The density of Cs2InCuI6 (Fm-3m) as a function of pressure

The aim is to find the pressure at which the density of Cs2InCuI6 (Fm-3m) reaches 5.49 g/cm³, within 0.03 g/cm³. This is determined by a series of MACE-MPA-0+D3(BJ) calculations in MACE. Calculations are available only at the following settings: 0, 1, 2 and 4 GPa.

The initial setting is 0 GPa. This gives 5.13 g/cm³. So far the value is too low. It is known that pressure raises the density. The search therefore moves to 1 GPa, and the result is 5.33 g/cm³. A linear estimate from the two latest runs gives approximately 1.8 GPa. The nearest available setting is 2 GPa, where the result is 5.51 g/cm³. This value satisfies the tolerance, and the search therefore ends.

All runs of this study are tabulated below in the order of their execution.

```
pressure (GPa),density (g/cm³)
0,5.13
1,5.33
2,5.51
```